This section shows how the biaxial strain in the (001) plane needed for a mean nearest-neighbour distance of 2.4360 Å in MnFe3Co2 (P4/mmm) can be found by calculation. We accept a deviation of 0.0007 Å and use PET-OMat-S in UPET 0.3.1. The calculations can be carried out only at the following settings: -3, -2, -1 and 0 %.

A first calculation is made at -1 %. The result is 2.4445 Å. The value so far is too high. We know that stretching a crystal usually moves its atoms apart, so the next setting to try is -2 %. It gives 2.4397 Å.

If we draw a straight line through the last two runs, it meets the target at roughly -2.8 %. We therefore take the nearest available setting, -3 %, and obtain 2.4360 Å. The value agrees with the target of 2.4360 Å within the tolerance, which concludes the search after three runs.